We seek the pressure at which NbRuN2 (P-6) has a density of 8.708 g/cm³, within 0.008 g/cm³. The answer comes from PBEsol calculations in VASP. Only the settings 0, 1.5, 3, 4.5 and 6 GPa are available for runs.

First, a run at 0 GPa. It gives 8.551 g/cm³. A value that is too low calls for a change of setting. Since pressure raises the density, the change went toward 3 GPa. This gave 8.633 g/cm³.

Drawing a straight line through the last two results gives about 5.7 GPa. The run at 6 GPa, the nearest setting, yields 8.712 g/cm³. The result lies within the tolerance. No further runs are needed.